On finding a specified net spin moment per atom among crystals that contain vanadium

This section searches 9 crystals that contain vanadium for a net spin moment per atom of 0.486 μB within 0.020 μB, calculating one candidate at a time with LAK in VASP. The structures used here are those obtained earlier by relaxation with r2SCAN. Earlier calculations provide the density of states near the Fermi level for all candidates. These values are collected below.

```
candidate       DOS within 0.2 eV of the Fermi level (states/eV per atom)
VO2 (rutile)                                                          0.4
TiVO4 (I-4m2)                                                         0.5
ZrVN2 (P4/mmm)                                                        0.3
NbVO4 (Cmmm)                                                          0.2
VSi4C5 (R3m)                                                          0.1
HfVO4 (P4/mmm)                                                        0.1
VMnO3 (R3c)                                                           0.6
Hf3V2N5 (Immm)                                                        0.3
NbVO4 (I-4m2)                                                         0.2
```

Within crystals that contain vanadium, those with a higher density of states near the Fermi level have in earlier results mostly shown a larger net spin moment per atom. The next candidate is chosen with this in mind. Starting with NbVO4 (Cmmm), one obtains 0.334 μB. Since the value is too low, the search moves to a higher density of states near the Fermi level and takes Hf3V2N5 (0.3 states/eV per atom), which yields 0.489 μB. The crystal sought has thereby been found, after two runs in total.